We look for the share of Ga replaced by Al that brings the lattice parameter a of Ga5Sb4As (Cm) to 14.181 Å (tolerance 0.005 Å), calculating with r2SCAN in VASP. Runs are restricted to 0, 20, 60, 80 and 100 %, and no other settings can be requested.

At 60 %, the calculation gives 14.221 Å.

The value is too high. With a single point the direction is unclear, so we try 20 %, which gives 14.180 Å. This is within the tolerance, so the search ends.